### Searching crystals of space group R-3m for a wanted elastic constant C11

Which of 10 crystals of space group R-3m has an elastic constant C11 of 60.6 GPa, within 10.0 GPa? To answer this, we run PET-MAD-S 1.6 calculations in UPET 0.3.1, one candidate at a time.

The table below lists the volume per atom for each candidate, taken from earlier calculations.

| candidate | volume per atom (Å³) |
|---|---|
| HfZn3Ga3 | 17.8 |
| TiVSi2 | 15.2 |
| Zn2TeSe | 21.1 |
| ZnCdC2N4 | 11.8 |
| HgPbTe2 | 31.7 |
| Ge4SeS3 | 20.5 |
| ZrNb3N4 | 11.1 |
| LuAgS2 | 20.7 |
| SrMgSe2 | 25.3 |
| AlGa4N5 | 9.1 |

Earlier results for crystals of space group R-3m show that those with a larger volume per atom mostly have a lower elastic constant C11. I use this to guide the choice. The search opens with AlGa4N5, which gives 518.6 GPa. With the result above the target, we turn to a larger volume per atom. The candidate HgPbTe2 has a volume per atom of 31.7 Å³ and gives 56.5 GPa. This matches 60.6 GPa within the tolerance, so the search ends here after two runs.